## Searching films with (101) faces that contain antimony for a given work function

The search covers 10 films with (101) faces that contain antimony. For each candidate, the unnamed code calculates the work function with PBEsol. The target is 2.82 eV, with a tolerance of 0.05 eV.

The table below gives the known mean nearest-neighbour distance of each candidate. The values are taken from earlier calculations.

| candidate | crystal structure | film | mean nearest-neighbour distance (Å) |
|---|---|---|---|
| LuScSb(101) | – | 7 Å, Lu at the surface | 2.949 |
| Ba3Mn6Sb2P4(101) | – | 11 Å, Sb at the surface | 2.464 |
| Sc2Sb(101) | P4/nmm | 11.0 Å | 2.878 |
| YScSb(101) | – | 7 Å, Y at the surface | 2.962 |
| Ti5Sn2Sb8(101) | – | 11 Å, Sn at the surface | 2.780 |
| TiSb2(101) | I4/mcm | 10.8 Å | 2.791 |
| ScCuSb(101) | – | 7 Å, Cu at the surface | 2.599 |
| Ti5AlSb2(101) | I4/mcm | 9.2 Å | 2.700 |
| Ti5Al2Sb8(101) | – | 11 Å, Al at the surface | 2.761 |
| Ti5Pb2Sb8(101) | – | 11 Å, Pb at the surface | 2.779 |

For films with (101) faces that contain antimony, earlier results show a trend. Where the mean nearest-neighbour distance is larger, the work function is mostly smaller. The choice of candidates follows this trend.

The search starts with Ba3Mn6Sb2P4(101). The result is 4.32 eV. The value exceeds the target. A crystal with a larger mean nearest-neighbour distance is chosen next: Sc2Sb(101), at 2.878 Å. It gives 2.83 eV. This is the crystal the search was looking for. It was found after two runs.